The aim is to find the strain along a shortest lattice vector under uniaxial stress that gives SnS (single layer) a minimum optical phonon frequency of 51.0 cm⁻¹, to within 0.6 cm⁻¹. Runs with PET-OMat-S in UPET settle the question. Runs are available only at the following settings: 0, +0.8, +1.6 and +3.2 %.

At 0 %, the starting point, the result is 53.5 cm⁻¹. Since the first value, taken at one end of the available settings, was too high, the remaining candidates all lie on a single side. Next comes +0.8 %, and it gives 51.1 cm⁻¹. That is within the tolerance, so the search ends here.